Our task is to find, among 16 single layers, a crystal whose electron affinity is 4.506 eV, within 0.200 eV. We use r2SCAN+D3(BJ)-ATM in the unnamed plane-wave code and calculate one candidate after another. The table below lists the band gap for each candidate, taken from earlier calculations.

<table>
<tr><th>candidate</th><th>band gap (eV)</th></tr>
<tr><td>ZrS3</td><td>1.512</td></tr>
<tr><td>NbBr2O</td><td>1.144</td></tr>
<tr><td>AlN</td><td>3.468</td></tr>
<tr><td>V2Pd3S8</td><td>1.988</td></tr>
<tr><td>AlHS2</td><td>2.409</td></tr>
<tr><td>ZnH2O2</td><td>2.943</td></tr>
<tr><td>SnS2</td><td>1.969</td></tr>
<tr><td>AlHO2</td><td>5.081</td></tr>
<tr><td>ZrHf2Se6</td><td>0.929</td></tr>
<tr><td>CaCdBr4</td><td>4.043</td></tr>
<tr><td>GeSbTe3</td><td>0.982</td></tr>
<tr><td>WSeS</td><td>1.841</td></tr>
<tr><td>CdMoTeO6</td><td>3.615</td></tr>
<tr><td>NbReMoS6</td><td>1.212</td></tr>
<tr><td>AlHSO</td><td>4.075</td></tr>
<tr><td>MoSeS</td><td>1.675</td></tr>
</table>

Earlier results for single layers show that those with a larger band gap mostly have a smaller electron affinity. We use this to guide our choice.

We start with MoSeS. Its electron affinity comes out as 4.131 eV. Too low. So we look for a smaller band gap and choose NbReMoS6, at 1.212 eV. Its result is 4.612 eV. This crystal meets the target of 4.506 eV, so no more candidates need to be checked. In total the search took two runs.